To find which of 9 crystals of space group P6/mmm reaches a mean nearest-neighbour distance of 2.766 Å within 0.030 Å, candidates are calculated in turn with SevenNet-l3i5 in SevenNet.

For all candidates, the mean atomic mass is known in advance, as shown below.

```
candidate,mean atomic mass (u)
SrHfCu10,75
CaNi5,56
BaP2,66
CaPt5,169
Na3N,21
TiB2,23
YNi5,64
HfB2,67
ZrB2,38
```

The search is guided by a trend seen in earlier results for crystals of space group P6/mmm, where a higher mean atomic mass mostly comes with a larger mean nearest-neighbour distance.

1. The first candidate is SrHfCu10, and its mean nearest-neighbour distance comes out as 2.549 Å.
2. Since the last result is too low, CaPt5 is chosen next for its higher mean atomic mass of 169 u. The calculation gives 2.771 Å.

The value of 2.771 Å for CaPt5 satisfies the target of 2.766 Å, and the search is complete after two runs.